The task is to find the biaxial strain in the (0001) plane at which TiVWC2 (R3m) has a volume per atom of 11.693 Å³. A result within 0.030 Å³ counts. We use r2SCAN in VASP 6.6.1. The answer must come from the settings we can actually run. Those are 0, +1.2, +2.4 and +3.6 %, and only those.

We start at 0 %. The result is 11.132 Å³.
Physics tells us that stretching a crystal usually gives it more volume. The value is too low, so we step to +1.2 %. The result is 11.314 Å³.
From a straight line through the last two results, we expect the target near +3.7 %. The nearest setting on offer is +3.6 %. There we get 11.685 Å³.
That is within the tolerance, so the search ends.